The question for Si3Sn (P3m1) is at which pressure its volume per atom reaches 22.4 Å³, within 0.1 Å³. We answer it with PBEsol calculations in VASP. We can run the calculations at 0, 1, 2 and 3 GPa and at no other settings.

Starting point: 0 GPa, which gives 23.3 Å³. So far the result is too high. We know that pressure lowers the volume per atom, so that points to 1 GPa as the next setting. It gives 23.0 Å³. A straight line through the last two runs reaches the target at about 3.0 GPa. The nearest available setting is 3 GPa, which gives 22.4 Å³. That is inside the tolerance, so the search stops here after three runs.

To keep things easy to follow, all runs so far are collected below in the order they were done.

| pressure (GPa) | volume per atom (Å³) |
|---|---|
| 0 | 23.3 |
| 1 | 23.0 |
| 3 | 22.4 |